A change in volume per atom of 0.413 %, within 0.100 %, is wanted from one of 16 point defects in crystals that contain tellurium. Calculations with PET-OMAD-S in UPET test the candidates one after another. From earlier calculations, the candidates have these distances to the site's neighbours:

| candidate | crystal structure | defect | mean distance to neighbours (Å) |
|---|---|---|---|
| Ta2Ag2Te3S3 | Amm2 | Zn-doped, cell of 30 atoms | 2.41 |
| TlAgTe | Pnma | Bi-doped, cell of 24 atoms | 2.89 |
| Cu2GeTeS2 | Imm2 | N-doped, cell of 30 atoms | 1.90 |
| InCuTe2 | I-42d | Si-doped, cell of 32 atoms | 2.63 |
| Ag2Te | P2_1/c | Se-doped, cell of 24 atoms | 2.83 |
| Cd3TeSe2 | P3m1 | 25% P | 2.55 |
| Cd3Hg3TeSe5 | P3m1 | 11.1% In | 2.74 |
| CdPbTeSe | R3m | 25% Cl | 3.08 |
| PbTe | NiAs type | Cl-doped, cell of 32 atoms | 3.27 |
| Ge4Te2SeS | Pm | Cl-doped, cell of 32 atoms | 3.02 |
| ZnCdTe2 | P3m1 | Cu-doped, cell of 36 atoms | 2.55 |
| SnTe | I4/mmm | Pb-doped, +1% biaxial strain in the (001) plane, cell of 32 atoms | 3.20 |
| Hg2TeS | R3m | Sb-doped, cell of 28 atoms | 2.70 |
| MgHgTeSe | Pmm2 | 25% P | 2.47 |
| Ge4Sn2Te3Se3 | Cm | 16.7% Sb | 2.93 |
| MgZn2Te3 | P3m1 | As-doped, cell of 24 atoms | 2.42 |

For point defects in crystals that contain tellurium, earlier results show that a larger distance to the site's neighbours mostly goes with a larger change in volume per atom. This guides the choice.

The first calculation, for Bi-doped TlAgTe, gives a change in volume per atom of 0.089 %.

This lies below the target. We move to a larger distance to the site's neighbours and pick Cl-doped Ge4Te2SeS (3.02 Å). It gives 0.357 %.

This is the crystal we looked for.